The task is to find a crystal with an ionisation energy of 4.81 eV, within 0.10 eV. There are 12 films with (110) faces to choose from. We calculate them one by one with LDA in the unnamed code.

Below is the band gap of each candidate, as found in earlier calculations.

| candidate | crystal structure | film | band gap (eV) |
|---|---|---|---|
| MgV2O6(110) | C2/m | 9.6 Å | 2.5 |
| K3Sb(110) | Fm-3m | 14.5 Å | 0.4 |
| BN(110) | zinc blende | 7.6 Å | 2.3 |
| CaF2(110) | fluorite | 15.1 Å | 6.0 |
| GaSb(110) | zinc blende | 4.3 Å | 0.9 |
| PbTe(110) | rock salt | 18.1 Å | 0.6 |
| Sn(110) | diamond | 11.8 Å, H-capped | 0.3 |
| InSb(110) | zinc blende | 4.6 Å | 1.0 |
| AlN(110) | zinc blende | 13.8 Å | 2.7 |
| In3Sb2P(110) | – | 14 Å, P at the surface | 0.3 |
| AlAgTe2(110) | I-42d | 6.6 Å | 0.6 |
| SiGe(110) | zinc blende | 15.7 Å, H-capped | 0.7 |

The band gap helps us here. In earlier results for films with (110) faces, crystals with a larger band gap mostly also had a higher ionisation energy.

First we calculate Sn(110). Its ionisation energy is 4.56 eV. This is too low. So we pick a crystal with a larger band gap: PbTe(110), with 0.6 eV. It gives 4.87 eV. That is close enough. PbTe(110) gives 4.87 eV, which matches the target of 4.81 eV.